Finding the pressure at which NbMoSeS3 (P3m1) attains a target volume per atom

At what pressure does the volume per atom of NbMoSeS3 (P3m1) come to 17.291 Å³, within 0.070 Å³? Calculations with PBE+D3(BJ) in VASP provide the answer. I could run the calculations only at the following settings: 0, 1.5, 3, 4.5 and 6 GPa.

A first run at 0 GPa resulted in 18.495 Å³. The last result was too high, and because pressure lowers the volume per atom, the following run used 3 GPa. It returned 17.618 Å³. From a straight line through the previous two runs, I estimated about 4.1 GPa. The nearest setting available was 4.5 GPa, where the value came out as 17.293 Å³. This is within the tolerance, so the search ended there after three runs.